The biaxial strain in the (110) plane at which the band gap of HfZnF6 (Fm-3m) attains 6.007 eV, to within 0.006 eV, is to be determined. For this purpose, calculations are carried out with PBEsol using VASP. The crystal structures had been relaxed beforehand with PBE. The settings open to calculation are restricted to -3.6, -2.4, -1.2 and 0 %.

The search is begun at 0 %, where 6.084 eV is obtained. A value that is too high was obtained in the first run, which used the end point of the range of settings. The remaining settings all lie on one side of it, and −1.2 % is taken next. It gives 6.050 eV.

If the last two runs are joined by a straight line, the target is reached at about −2.7 %. The nearest setting that can be used is −2.4 %, where the value is 6.006 eV. This is within the tolerance, and the search ends.